**Finding the pressure at which SrTi2PbO6 (P4mm) reaches a given minimum direct gap**

At what pressure does the minimum direct gap of SrTi2PbO6 (P4mm) reach 1.891 eV, to within 0.010 eV? We answer this with calculations using PBE in VASP. The setting cannot be varied freely here, because results can be obtained at 0, 2.5, 5 and 7.5 GPa and at no other values.

Our first run is made at 0 GPa, and it gives 2.087 eV. The value from the first run, made at an extreme setting, is too high. Because no setting lies further out on that side, the search must turn toward the others, and the next run, with 5 GPa, gives 2.043 eV. That moved towards the target without reaching it, so the next run goes on to 7.5 GPa and yields 1.895 eV. This is within the tolerance of the target, so the search ends here.

To close the exercise, the table below summarizes each run in the sequence in which it was made.

| pressure (GPa) | minimum direct gap (eV) |
|---|---|
| 0 | 2.087 |
| 5 | 2.043 |
| 7.5 | 1.895 |